### Searching crystals of space group Ibam for a target formation energy

Which of 9 crystals of space group Ibam has a formation energy of -0.82 eV/atom, within 0.02 eV/atom? The formation energy is calculated with PBEsol in Quantum ESPRESSO, one candidate at a time. Already available for each candidate is its mean atomic mass, as follows.

```json
[
  {"candidate": "Tl2Cu2SnS4", "mean atomic mass (u)": 86.98},
  {"candidate": "Cs2CoS2", "mean atomic mass (u)": 77.77},
  {"candidate": "Tl2Ag2SnS4", "mean atomic mass (u)": 96.83},
  {"candidate": "Cs2CrS2", "mean atomic mass (u)": 76.39},
  {"candidate": "Li2Tl2SnS4", "mean atomic mass (u)": 74.40},
  {"candidate": "Na2ZnS2", "mean atomic mass (u)": 35.10},
  {"candidate": "Li3FeN2", "mean atomic mass (u)": 17.45},
  {"candidate": "Na2CdS2", "mean atomic mass (u)": 44.50},
  {"candidate": "Tl2Au2SnS4", "mean atomic mass (u)": 116.63}
]
```

Among crystals of space group Ibam, a higher mean atomic mass mostly goes with a higher formation energy, according to earlier results. The choice of candidate follows this. The first candidate is Na2CdS2, and its formation energy comes out as -0.89 eV/atom. Since the value is too low, Cs2CrS2 follows, with its higher mean atomic mass of 76.39 u. The result is -0.86 eV/atom. That is too low, so a crystal with a higher mean atomic mass comes next: Cs2CoS2, with 77.77 u. It gives -0.81 eV/atom. This crystal is the one that was looked for, so the search ends here.